The aim is a density of 7.023 g/cm³ for AlCoCu (Pm), within 0.020 g/cm³, by changing the pressure. Each setting was calculated with PBE, using VASP. Since the calculations can only be done at 0, 2.5, 5 and 7.5 GPa, the question really comes down to which of these settings gets closest.

I started at 0 GPa, which gives 6.689 g/cm³. The current result is too low, and pressure raises the density. Putting those two together, the next setting to try was 5 GPa. It gave 6.915 g/cm³.

A linear estimate from the last two runs suggests 7.4 GPa. I ran the nearest available setting, 7.5 GPa, and got 7.020 g/cm³. This is close enough to the target of 7.023 g/cm³, and the search ends after three runs.